The strain along [001] under uniaxial stress at which PbS (rock salt) reaches a desired band gap

At which strain along [001] under uniaxial stress does the band gap of PbS (rock salt) reach 0.566 eV, within 0.010 eV? Calculations with G0W0@PBE in ABINIT answer this. All calculations start from crystal structures that PBEsol has already relaxed. We can compute the crystal only at -1.2, 0, +1.2 and +2.4 %.

The search opens at 0 % with a result of 0.597 eV.

We are above the target but cannot yet tell which way to move, so the next run uses +1.2 % and returns 0.639 eV.

A straight line through the last two runs reaches the target at about -0.9 %. The nearest available setting is -1.2 %, and it gives 0.543 eV.

The target of 0.566 eV lies between the results for -1.2 % and 0 %, two neighbouring settings, yet neither result falls within the tolerance. The closer one is -1.2 %, with 0.543 eV. A straight line between the two results reaches the target at about -0.7 %.